The thickness of a film with (100) faces that gives VO2 (rutile) a chosen work function

Here, PBEsol calculations in GPAW locate the thickness of a film with (100) faces that gives VO2 (rutile) a work function of 5.741 eV to within 0.010 eV. Only the settings 4.6, 6.8, 9.1 and 11.4 Å are available for this search.

A first run at 4.6 Å returns 5.439 eV. The first result, from a setting at the end of the range, lies below the target. The remaining settings all lie on one side, and the search picks 9.1 Å from them. This run returns 5.738 eV. This result is close enough to 5.741 eV, and the search ends after two runs.